### Finding the biaxial strain in the (0001) plane that gives TaNbWC3 (P3m1) a chosen mean nearest-neighbour distance

At what biaxial strain in the (0001) plane does the mean nearest-neighbour distance of TaNbWC3 (P3m1) reach 2.1971 Å, within 0.0007 Å? We answer this with calculations using r2SCAN in VASP. Only the following settings are available for runs: -1.5, -1, -0.5 and 0 %.

The first run, at 0 %, gives 2.2058 Å. Here stretching a crystal usually moves its atoms apart. With the value so far too high, that places the next run at -1 %, and the result there is 2.1968 Å. We have reached the target of 2.1971 Å within the tolerance, which ends the search.